## Finding a target band gap among crystals that contain gallium

The search covers 10 crystals that contain gallium and looks for a band gap of 1.511 eV ± 0.100 eV. Each candidate gets its own optB86b-vdW calculation in VASP. Structure relaxation precedes these calculations and uses r2SCAN. The mean atomic mass of each candidate, known beforehand, appears below.

```
candidate	structure	mean atomic mass (u)
Nb6AlGa	Pm-3	81.8
GaCu2Ag4Sn	Amm2	93.4
Sc3Al3Ga5BN12	P31m	31.0
GaHO2	Pmn2_1	25.7
Ga2TeS2	I4_1md	66.2
Ga3AlAs4	I-42m	67.0
Mg2GaAgSe4	Pmn2_1	67.8
Al2GaIn5Se8	C2	83.1
GaIn3Te3Se	Immm	109.5
GaAg3	R-3m	98.3
```

Earlier results for crystals that contain gallium show a trend: as the mean atomic mass grows, the band gap mostly falls. This trend steers the choice of the next candidate.

1. The candidate GaHO2 goes first and gives 3.426 eV.
2. That is too high, so the next candidate has a higher mean atomic mass: Mg2GaAgSe4, at 67.8 u. It gives 1.493 eV.

That is within the tolerance, so this crystal is the one sought. The search stops here.